**Tuning the lattice parameter c of Ti3CrN4 (P4/mmm) by share of Ti replaced by Hf**

At what share of Ti replaced by Hf is the lattice parameter c of Ti3CrN4 (P4/mmm) equal to 8.85 Å, within 0.02 Å? PET-OMat-S calculations in UPET give the answer. Calculations can be done at 0, 16.7, 50, 83.3 and 100 % and at no other setting.

A run at 100 % yields 8.89 Å. Starting at the extreme setting left a value that is too high. Every remaining setting lies on one side. The next run uses 50 % and gives 8.68 Å. A straight line through the last two runs reaches the target at about 90 %. The nearest available setting is 83.3 %, which gives 8.84 Å. The result lies within the tolerance, so no further run is needed.